# Selection of a crystal with a target electron affinity from films with (010) faces

From a set of 11 films with (010) faces, a crystal with an electron affinity of 2.4 eV, allowing a deviation of 0.1 eV, is to be found. Each candidate is calculated individually in GPAW at the HSE06@PBE level. Relaxed structures from PBEsol served as input for the calculations reported here.

Below, each candidate is listed with its band gap from earlier calculations.

| candidate | crystal structure | film | band gap (eV) |
|---|---|---|---|
| Ga4SbAsP2(010) | Cm | 4.0 Å | 2.20 |
| Ge2SnTe2Se(010) | Cm | 4.2 Å | 0.91 |
| Li2PdO2(010) | Immm | 5.7 Å | 3.03 |
| AlBN2(010) | Cm | 8.2 Å | 3.23 |
| RbBSe3(010) | P2_1/c | 6.1 Å | 2.81 |
| Ga3InAs2P2(010) | Cm | 10.0 Å | 1.49 |
| Ga3SbAs2(010) | Cc | 10.7 Å | 1.37 |
| AlGa2N3(010) | Imm2 | 4.7 Å | 2.50 |
| Si6As2N4O3(010) | – | 8 Å, As at the surface | 1.68 |
| NaHO(010) | P2_1/m | 8.4 Å | 4.31 |
| LiC(010) | Immm | 7.2 Å | 3.90 |

Candidates are selected using a trend found in earlier results for films with (010) faces: those with a larger band gap mostly have a smaller electron affinity.

For Ga4SbAsP2(010), the first candidate, the calculated electron affinity is 3.4 eV. A larger band gap is sought in the next candidate because the last result lies above the target. This leads to AlBN2(010), with 3.23 eV, which gives 2.4 eV. With this result inside the tolerance, the crystal is identified as the one sought, after two runs.